The aim is to find the pressure at which Co3Ni2Pd5 (P3m1) has a lattice parameter a of 2.6790 Å (within 0.0020 Å), using PBE calculations carried out with VASP. Runs are restricted to 0, 2.5, 5 and 7.5 GPa.

A value of 2.6633 Å is obtained in the first run, at 5 GPa. Given that pressure usually shortens the lattice parameters, and that the value so far is too low, the next setting is 2.5 GPa. It gives 2.6745 Å. Still short of the target, the search continues further on at 0 GPa, where the result is 2.6865 Å. The settings 0 GPa and 2.5 GPa are neighbours among those available, and the target of 2.6790 Å lies between their results. Neither result is within the tolerance, however. The closer of the two is 2.5 GPa, with 2.6745 Å, and a straight line between the two results reaches 2.6790 Å at about 1.6 GPa.